Among 15 crystals that contain molybdenum, we look for a transverse speed of sound of 4.385 km/s with a tolerance of 0.090 km/s. The transverse speed of sound of each candidate is calculated with PET-MAD-S 1.6 in UPET, one at a time. The table below lists the volume per atom for each candidate. These values come from earlier calculations.

```
candidate         volume per atom (Å³)
TaMoC2 (R3m)                     13.37
W2MoSi3Ge3 (Cm)                  14.16
VMoC2 (P4/mmm)                    9.74
Li2MoGeS6 (R-3)                  17.61
TaW2MoSi8 (P2/m)                 13.55
TaWMo2As4 (Pmm2)                 16.48
TiMoCN (R3m)                     10.02
AlPtMo6 (Pm-3)                   15.31
AgMo (Cmmm)                      16.53
WMo (Cmmm)                       15.89
Nb5MoB3C3 (P3m1)                 11.65
MoPb2 (P6_222)                   22.13
RhIrMo6 (P-4m2)                  15.26
TaMoC2 (P4/mmm)                  10.74
ZrTiMoSi6 (P2)                   14.46
```

For crystals that contain molybdenum, earlier results give a useful rule: when the volume per atom is larger, the transverse speed of sound is mostly lower. The choice below follows this rule.

1. Candidate 1 is RhIrMo6, with a calculated transverse speed of sound of 2.666 km/s.
2. The value is short of the target, so a crystal with a smaller volume per atom comes next. For VMoC2, with 9.74 Å³, the result is 4.399 km/s.

The target is met by VMoC2, with 4.399 km/s.